Screening crystals that contain aluminium by mean nearest-neighbour distance

Which of 12 crystals that contain aluminium has a mean nearest-neighbour distance of 2.70 Å, within 0.03 Å? We calculate the mean nearest-neighbour distance for one candidate at a time, with PBEsol in GPAW. The table gives the known mean atomic mass of each candidate.

```
candidate,mean atomic mass (u)
NbAlCoNi (Pmmm),59
TiTaAl3Co (Amm2),61
Al2B4PN5 (C222),17
AlAgO2 (Pna2_1),42
La2Al3Ga3Pd2Pt2 (P-3m1),98
Al2O3 (R-3),20
TiAl5Rh (P4/mmm),41
BaNbAl2O6 (R32),38
AlGaIn2Sb4 (P-4m2),102
ScAl2GaO6 (R3),26
ZnAl (Cmmm),46
Sc5Al2N7 (C2/m),27
```

We draw on earlier results for crystals that contain aluminium. In these, a higher mean atomic mass mostly means a larger mean nearest-neighbour distance. That steers the choice.

Al2B4PN5 goes first. It gives 1.70 Å. Below the target. Next comes La2Al3Ga3Pd2Pt2, with a higher mean atomic mass of 98 u. It gives 2.70 Å. This crystal meets the target. No further calculation is needed.